**Which of the crystals of space group I-42m that contain selenium has the wanted Young's modulus**

The task is to find, among 14 crystals of space group I-42m that contain selenium, a crystal with a Young's modulus of 33.58 GPa, give or take 0.70 GPa. We compute the candidates one by one with PBEsol in GPAW 26.7.0.

The table lists the volume per atom of each candidate from earlier calculations.

```
candidate,volume per atom (Å³)
InCd2AgSe4,27.62
MgGa2Se4,24.83
K2GaInSe4,26.57
Rb2AlInSe4,28.49
Cd4TeSeS2,27.57
LiMg2AlSe4,24.67
AlGaTl2Se4,25.21
Mg2AlCuSe4,23.69
Rb2ScInSe4,29.24
InCd2AuSe4,27.56
MgCd2HgSe4,27.76
Rb2GaInSe4,28.57
Cs2GaInSe4,31.27
NaMg2AlSe4,26.15
```

Earlier results for crystals of space group I-42m that contain selenium show that a larger volume per atom mostly goes with a lower Young's modulus. This guides the choice.

First candidate: Cs2GaInSe4, with 29.63 GPa.

The value is below the target. We move to a smaller volume per atom and try Rb2ScInSe4 (29.24 Å³), which gives 31.99 GPa.

A straight line through the last two results puts the target at a volume per atom of about 27.87 Å³. Of the remaining crystals, MgCd2HgSe4 comes nearest (27.76 Å³). It gives 40.84 GPa.

The linear estimate is a volume per atom of about 28.97 Å³. The closest remaining candidate is Rb2GaInSe4, at 28.57 Å³, which gives 33.20 GPa.

This crystal is the one we were looking for.